## Pressure as a control parameter for the volume per atom of ReO3 (ReO3 type)

At which pressure does ReO3 (ReO3 type) reach a volume per atom of 12.844 Å³, within 0.040 Å³? We determine this by PBEsol calculations with CP2K 2026.2. No settings other than 0, 5, 10, 15 and 20 GPa can be used for a run.

We begin with 0 GPa, which yields 13.059 Å³.

Known from physics: pressure lowers the volume per atom. With the current value too high, the search moves to 10 GPa and obtains 12.603 Å³.

Drawing a straight line through the last two results, we expect the target near 4.7 GPa. The closest setting we can use is 5 GPa. It gives 12.820 Å³.

With this, the target of 12.844 Å³ is met within the tolerance, and the search stops.